For RbTiCuN2 (P-4m2), which strain along [100] under uniaxial stress gives a uniaxial stress of 1.569 GPa, within 0.400 GPa? Each run is a PET-MAD-S 1.6 calculation in UPET. Only the following settings are available: -3, -1.5, +1.5 and +3 %.

Start at -3 %. Result: -3.750 GPa. Because more stretching needs more tensile stress and the current value is too low, the next setting to try is -1.5 %. This yields -1.919 GPa.

The last two runs define a straight line. It hits the target near +1.4 %. The run at +1.5 %, the nearest setting, gives 1.577 GPa. That meets the tolerance, and the search stops after three runs.